## Finding the share of Ta replaced by Nb that gives TaB (rock salt) its wanted volume per atom

Which share of Ta replaced by Nb gives TaB (rock salt) a volume per atom of 12.26 Å³, within 0.01 Å³, is the question here, and calculations with PET-OMat-S in UPET settle it. Only the settings 0, 25, 50, 75 and 100 % enter the calculations, so the answer must come from among them.

The first run, at 25 %, gives 12.20 Å³. We need a second point to find the direction, as the result is too low. At 50 %, the calculation yields 12.25 Å³. This meets the target of 12.26 Å³ within the tolerance, so no further runs are needed.